### Strain along [010] under uniaxial stress needed to reach a target transverse strain in Au2P3 (C2/m)

The task is to find the strain along [010] under uniaxial stress at which Au2P3 (C2/m) has a transverse strain of 0.4 %, to within 0.1 %. The calculations use vdW-DF-cx in SIESTA 5.4.2. Calculations are available only at the following settings: -1.6, -0.8, +0.8 and +1.6 %.

The first run, at +1.6 %, gives -0.6 %. The value so far is too low. Since a crystal that is stretched in one direction usually shrinks across it, the next setting to try is +0.8 %, which gives -0.3 %. The last two results, joined by a straight line, reach the target at about -1.07 %. Taking the nearest available setting, -0.8 %, gives 0.4 %. This meets the target within the tolerance, and the search stops after three runs.